The objective was a volume per atom of 23.996 Å³ (tolerance 0.010 Å³) for SrHf5 (P2/m), adjusted through the strain along [010] under uniaxial stress. Runs were done in UPET 0.3.1 with PET-OMAD-S. Runs were possible only at 0, +0.75, +1.5 and +2.25 %.

The starting point was +2.25 %. The result was 24.128 Å³.

It was known that stretching a crystal usually gives it more volume. As the current value was too high, the search moved to +1.5 %, which gave 24.066 Å³.

A straight-line estimate through the last two results gave roughly +0.65 %. Rounded to the nearest available setting, +0.75 %, this yielded 23.990 Å³.

At +0.75 %, the value of 23.990 Å³ was within tolerance, and the search ended after three runs.

The runs described above are listed below in the order in which they were carried out.

\begin{tabular}{lr}
\hline
strain (\%) & volume per atom (Å³) \\
\hline
2.25 & 24.128 \\
1.5 & 24.066 \\
0.75 & 23.990 \\
\hline
\end{tabular}